Using Quantum ESPRESSO with PBEsol, we search for the share of In replaced by Al that brings the volume per atom of GaIn3O6 (R3) to 10.5 Å³ within 0.2 Å³. Calculations are available only at 0, 33.3, 66.7 and 100 %.

The first run, at 66.7 %, gives 9.7 Å³. This is too low, and one run does not show the direction, so a second run follows at 33.3 %. It gives 10.6 Å³. This satisfies the tolerance, and the search is complete after two runs.